### A search of crystals of two elements for a specified minimum direct gap

The task was to identify which of 11 crystals of two elements has a minimum direct gap of 2.29 eV within 0.10 eV. The minimum direct gap was computed successively for individual candidates with PBEsol in Elk 10.4.9. The structures entering these calculations had been optimized with r2SCAN.

The mean atomic mass of each candidate is already known and is listed below.

| candidate | structure | mean atomic mass (u) |
|---|---|---|
| CaSe | rock salt | 59.5 |
| GaN | zinc blende | 41.9 |
| ZnO | rock salt | 40.7 |
| ZrO2 | Pbcn | 41.1 |
| ZnTe | zinc blende | 96.5 |
| CsF | rock salt | 76.0 |
| BP | zinc blende | 20.9 |
| MgTe | P4_2/mnm | 76.0 |
| InP | wurtzite | 72.9 |
| PbTe | rock salt | 167.4 |
| CdTe | wurtzite | 120.0 |

The choice of candidates was guided by earlier results for crystals of two elements, in which a higher mean atomic mass mostly goes with a smaller minimum direct gap.

For ZnTe, the first candidate, the calculation yields 1.13 eV. With the value below the target, the search moved to InP, a crystal with a lower mean atomic mass (72.9 u), which gives 0.55 eV. The result for InP runs counter to the rule of thumb, and the mean atomic mass therefore cannot be the only consideration. To raise the result, we selected a crystal with a lower mean atomic mass: BP, at 20.9 u. Its calculation yields 3.37 eV. Linear estimation from the two most recent results points to a mean atomic mass of about 40.8 u. Among the remaining crystals, ZnO, with 40.7 u, is closest and gave 2.22 eV. With the tolerance met, this crystal is identified as the one sought.